At which biaxial strain in the (100) plane would the band gap of Si2GeN4 (Pm) come to 3.824 eV, within 0.030 eV? We answered this with revPBE runs in SIESTA. The structures had been relaxed beforehand with PBE. Runs were possible only at -1.2, 0, +1.2 and +2.4 %.

A first run at +2.4 % gave 3.216 eV. With the first run at one end of the range and its value too low, the remaining settings all lay on one side. We ran 0 % next and obtained 3.673 eV. From a straight line through the last two points, the target lay at about −0.8 %. The run at −1.2 %, the nearest setting, gave 3.831 eV. It was within the tolerance, so the search stopped there.